## Finding the biaxial strain in the (0001) plane that gives Re (hcp) the wanted density of states near the Fermi level

We look for the biaxial strain in the (0001) plane that gives Re (hcp) a density of states near the Fermi level of 0.92 states/eV per atom, within 0.01 states/eV per atom. Each run is a PBEsol calculation in the unnamed code. You can run the calculation at -2.4, -1.2, 0, +1.2 and +2.4 %, but at no other setting.

We start at 0 %. The result is 0.78 states/eV per atom. The value is too low. We do not yet know the direction. A second run at -1.2 % gives 0.74 states/eV per atom.

The step made things worse. We switch to +1.2 %, on the other side. This gives 0.85 states/eV per atom. A linear estimate from the last two runs gives about +2.7 %. The nearest setting available is +2.4 %. There we get 0.92 states/eV per atom. That meets the target of 0.92 states/eV per atom. No more runs are needed.